# Tuning the minimum direct gap of Mg2ZnO3 (I4/mmm) by biaxial strain in the (001) plane

The question addressed here is at which biaxial strain in the (001) plane the minimum direct gap of Mg2ZnO3 (I4/mmm) equals 3.191 eV to within 0.010 eV. Calculations with PBEsol in VASP are used to answer it. The available runs are restricted to the settings -1.6, -0.8, 0, +0.8 and +1.6 %.

The search starts at 0 %, where the result is 3.318 eV. As the value is too high and its dependence on the setting is not yet known, the next run is placed at -1.6 %. It gives 3.436 eV. A straight line through the last two runs reaches the target at about +1.72 %. The nearest available setting is +1.6 %, which gives 3.195 eV. The result agrees with the target of 3.191 eV within the tolerance, so no further run is needed.